Here the task is to pick, out of 13 films with (010) faces, one whose ionisation energy is 7.7 eV, within 0.1 eV. Each candidate is run separately with HSE06@PBE in GPAW 26.7.0. For the structures themselves, a prior relaxation with r2SCAN was used. For each candidate, the band gap is available from earlier calculations:

| candidate | crystal structure | film | band gap (eV) |
|---|---|---|---|
| Na3PN2O6(010) | Imm2 | 5.2 Å | 4.37 |
| ZrHfSe4(010) | P2_1/m | 4.0 Å | 2.69 |
| Mg2Zn4Te3S3(010) | Cm | 18.5 Å | 2.17 |
| SnSiO4(010) | Cmmm | 6.4 Å | 3.48 |
| Al2Ga2AsP3(010) | Cm | 3.9 Å | 2.76 |
| Zn2BeTeS2(010) | Imm2 | 5.9 Å | 1.75 |
| LaTaO4(010) | P2/c | 11.3 Å | 5.99 |
| Al4CO4(010) | Cmc2_1 | 8.6 Å | 2.18 |
| NaNO2(010) | Imm2 | 5.4 Å | 4.47 |
| PbF2(010) | Pnma | 5.8 Å | 5.66 |
| KClO3(010) | P2_1/m | 8.4 Å | 6.74 |
| BaCl2(010) | Pnma | 7.0 Å | 6.42 |
| LaLuO3(010) | P2_1/m | 5.6 Å | 3.89 |

Earlier results for films with (010) faces show that those with a larger band gap mostly have a higher ionisation energy, which helps guide the choice.

A first run on Al4CO4(010) yields 6.8 eV. To bring the value up, LaLuO3(010) is next, as its band gap is larger (3.89 eV). The result is 5.1 eV. That moved away from the target for LaLuO3(010), so the rule based on band gap clearly has limits. Since the result is below the target, I picked KClO3(010), with a larger band gap of 6.74 eV, and got 7.7 eV. It falls within the tolerance, so the crystal has been found.